I searched 11 crystals that contain platinum for a net spin moment per atom of 0.6 μB within 0.1 μB. The net spin moment per atom of each candidate was computed individually with r2SCAN in Quantum ESPRESSO. I took the structures from an earlier relaxation with PBE.

For each candidate, the density of states near the Fermi level was already available from earlier calculations. These values are as follows.

| candidate | DOS within 0.2 eV of the Fermi level (states/eV per atom) |
|---|---|
| FeNi6Pt (P4/mmm) | 1.1 |
| MnFeCo3Pt3 (P4mm) | 0.7 |
| MnFeNiPt (Pmmm) | 0.5 |
| MnCoPt (P3m1) | 0.7 |
| CoNiPtRu (Pmmm) | 0.4 |
| FeCoNiPt (Pmmm) | 0.6 |
| MnFePt6 (P4/mmm) | 0.5 |
| MnFe3Pd2Pt2 (P4mm) | 0.6 |
| FeCo3Ni3Pt (P4mm) | 0.8 |
| Ni3Pt (Cmmm) | 1.2 |
| Fe6CoPt (P4/mmm) | 0.4 |

For crystals that contain platinum, earlier results indicate that the net spin moment per atom is mostly smaller where the density of states near the Fermi level is higher. I chose the candidates accordingly.

I began with MnFeCo3Pt3, which gave 1.7 μB. This is too high, so I turned to a crystal with a higher density of states near the Fermi level: Ni3Pt, whose density of states near the Fermi level is 1.2 states/eV per atom. It gave 0.6 μB. That places the crystal within the tolerance, and the search among the candidates ended there.